This page records a search among 9 films with (11-20) faces that contain tellurium for an electron affinity of 3.0 eV, within 0.1 eV. Each candidate is calculated in turn with HSE06@PBE in GPAW. The crystal structures had been relaxed with PBE before these calculations.

The band gap of each candidate, known from earlier calculations, is listed in the table below.

| candidate | crystal structure | film | band gap (eV) |
|---|---|---|---|
| MgCdTe2(11-20) | P3m1 | 4.6 Å | 3.249 |
| Pb2TeSe(11-20) | R-3m | 9.0 Å | 1.495 |
| Mg2ZnTe2S(11-20) | P3m1 | 4.3 Å | 3.340 |
| Cd2TeS(11-20) | – | 8 Å, Te at the surface | 2.555 |
| Cd3TeSe2(11-20) | P3m1 | 6.7 Å | 2.101 |
| ZnTe(11-20) | wurtzite | 4.4 Å | 3.460 |
| BeCdHgTe3(11-20) | P3m1 | 4.5 Å | 2.597 |
| Zn6Cd2TeS7(11-20) | – | 8 Å, Te at the surface | 3.198 |
| Cd3Te2Se(11-20) | P3m1 | 9.2 Å | 1.944 |

Among films with (11-20) faces that contain tellurium, a larger band gap has mostly been found together with a smaller electron affinity in earlier results. The choice of the next candidate was guided by this.

For BeCdHgTe3(11-20), the first candidate, an electron affinity of 3.3 eV is calculated.

Since the value is too high, a larger band gap is looked for. Zn6Cd2TeS7(11-20) (3.198 eV) is chosen and gives 3.5 eV.

Against the rule of thumb, Zn6Cd2TeS7(11-20) led further from the target, which shows that more than the band gap matters. The search is continued nonetheless. With the result above the target, ZnTe(11-20) is calculated next, as its band gap of 3.460 eV is larger. This yields 2.7 eV.

Fitting a straight line to the last two results gives a band gap of about 3.362 eV. So Mg2ZnTe2S(11-20) is next, at 3.340 eV. Its result is 3.0 eV.

Since the result lies within the tolerance of the target, the search among the crystals is ended here, after four runs.